### Locating the pressure at which SiGe2C (P3m1) attains a target volume per atom

Calculations with GFN1-xTB, performed in tblite, are used to determine the pressure at which the volume per atom of SiGe2C (P3m1) equals 16.40 Å³ to within 0.10 Å³. Calculations are available only at the following settings: 0, 4, 8, 12 and 16 GPa.

The search begins at 0 GPa, where the result is 18.75 Å³. So far the value is too high. It is known that pressure lowers the volume per atom. The search therefore moves to 8 GPa, and the result is 17.37 Å³. A linear estimate from the two latest runs gives approximately 13.6 GPa. The nearest available setting is 12 GPa, where the result is 16.87 Å³. Drawing a straight line through the two most recent points, one expects the target at roughly 15.8 GPa. The run at 16 GPa, the nearest available setting, gives 16.45 Å³. The target of 16.40 Å³ is thereby met within the tolerance, and the search stops here.